**Screening crystals of space group C2 by band gap**

The task is to find which of 12 crystals of space group C2 has a band gap of 0.678 eV, to within 0.100 eV. Calculations with LDA in CP2K give the band gap of one candidate at a time.

The table below collects the volume per atom of every candidate, taken from earlier calculations.

| candidate | volume per atom (Å³) |
|---|---|
| SbAsTe2Se | 28.1 |
| Al2BBiO6 | 11.6 |
| Al2Ga4SbAs4P | 22.7 |
| Al2Ag2Se3S | 22.4 |
| Ga2In4Sb3As3 | 28.5 |
| Ca3Mg3N4 | 14.7 |
| Cd2Sn2AsP3 | 25.0 |
| SnSiO4 | 16.5 |
| Al3Ga2P5 | 19.9 |
| Al4N3F3 | 9.4 |
| Zn2Sn2SbP3 | 23.5 |
| Al3Hg5 | 20.8 |

The search draws on a trend among crystals of space group C2: in earlier results, those with a larger volume per atom mostly show a smaller band gap.

A calculation for Al2Ag2Se3S, the first candidate, yields 1.289 eV. Since the value is too high, the search moves to Cd2Sn2AsP3, whose volume per atom is larger at 25.0 Å³. Its result is 0.266 eV. A linear estimate calls for a volume per atom of about 24.0 Å³. The nearest candidate still untried is Zn2Sn2SbP3, at 23.5 Å³, and its result is 0.396 eV. The value lies below the target, and Al2Ga4SbAs4P, with a smaller volume per atom of 22.7 Å³, comes next. The calculation yields 0.618 eV. The search therefore ends with this crystal, after four runs.